At what biaxial strain in the (001) plane does the in-plane stress of ZnO (rock salt) reach 2.395 GPa, to within 0.300 GPa? We answer this with calculations using PET-MAD-S 1.6+D3(BJ) in UPET. Only the settings -1, -0.5, +0.5 and +1 % are open to calculation, and no values in between can be tried.

Starting at -0.5 %, we find -1.316 GPa.

So far the value is too low. Physics gives a clear hint here: more stretching needs more tensile stress. Following that hint, we move to +1 % and obtain 2.291 GPa.

The search is finished, since this value is close enough to 2.395 GPa. It took two runs.